**Films that contain tin: selection by surface energy**

The search covers 11 films that contain tin and seeks a surface energy of 1.7 J/m², within 0.1 J/m². Each step is one PBEsol calculation in the unnamed plane-wave code. From earlier calculations, the candidates have the following mean nearest-neighbour distances:

| candidate | crystal structure | film | mean nearest-neighbour distance (Å) |
|---|---|---|---|
| ThCo2Sn2(100) | P4/nmm | 8.8 Å | 2.4920 |
| Si2GeSnC2(100) | Imm2 | 9.3 Å | 2.0094 |
| BeAg2SnS4(100) | I-4 | 5.6 Å | 2.1999 |
| GeSn(100) | C2/m | 5.4 Å | 2.7693 |
| Cu2SnTe3(100) | Imm2 | 8.6 Å | 2.5499 |
| SnPb2Se3(100) | Immm | 10.7 Å | 2.8849 |
| MgNi2Sn(110) | Heusler | 8.6 Å | 2.5658 |
| ZnSnSbAs(11-20) | R3m | 10.6 Å | 2.5469 |
| Ni3Sn2(100) | Pnma | 3.5 Å | 2.4874 |
| GeSnSb2Te5(010) | Cm | 9.2 Å | 2.8641 |
| PdPtSn8(100) | C222 | 12.9 Å | 2.7006 |

Earlier results for films that contain tin show that those with a larger mean nearest-neighbour distance mostly have a lower surface energy. This guides the choice. First candidate: GeSn(100), with 0.4 J/m². To raise the result, the next crystal has a smaller mean nearest-neighbour distance: Si2GeSnC2(100), 2.0094 Å, giving 1.7 J/m². This is the crystal sought, and the search stops here after two runs.